The aim here is to find the biaxial strain in the (110) plane at which the volume per atom of Zn2SeS (P-4m2) reaches 21.145 Å³, within 0.020 Å³. Calculations with PET-OMat-S+D3(BJ) in UPET 0.3.1 provide the answer. Because runs can only be performed at 0, +0.8, +1.6 and +2.4 %, the question comes down to choosing among these settings.

At 0 %, the opening run comes out at 21.019 Å³.
It is known that stretching a crystal usually gives it more volume. Since the value found so far is too low, the search shifts accordingly to +1.6 %, where the result is 21.270 Å³.
On a linear estimate, the target lies at about +0.80 %. The nearest setting that can be used is +0.8 %, and it gives 21.146 Å³.
With that, the target of 21.145 Å³ is met within the tolerance, and three runs turned out to be enough.